Searching crystals of three elements for a target band gap

The task: find one of 10 crystals of three elements whose band gap is 1.437 eV, within 0.200 eV. We calculate candidates one by one with SCAN in VASP. The crystal structures come from an earlier relaxation with PBE. The mean atomic mass of every candidate is already known. The table lists it.

| candidate | structure | mean atomic mass (u) |
|---|---|---|
| Zn2CuAu | Heusler | 98 |
| HfNbO4 | P4/mmm | 56 |
| GaIn6As7 | R3m | 92 |
| MnFe2Co | Pmmm | 56 |
| Si5GeN8 | Pm | 23 |
| ScH2F | P4/mmm | 16 |
| Pb4Bi2O9 | P-3m1 | 93 |
| NaYF4 | R-3m | 31 |
| GaPSe4 | I-4 | 69 |
| YTaO4 | I-4m2 | 56 |

The choice follows a trend from earlier results for crystals of three elements: a higher mean atomic mass mostly comes with a smaller band gap.

First we calculate GaPSe4. We get 1.833 eV. Above the target. Next comes Pb4Bi2O9, with a higher mean atomic mass of 93 u. It gives 0.000 eV. The value falls short. We choose GaIn6As7, whose mean atomic mass of 92 u is lower. The calculation yields 0.000 eV. Compare the remaining candidates with the range from 69 u to 92 u. The results so far and the search rule put the wanted mean atomic mass inside this range. No untried candidate lies inside it. The search therefore ends without a result. Of the crystals computed, GaPSe4 gives the closest value, 1.833 eV.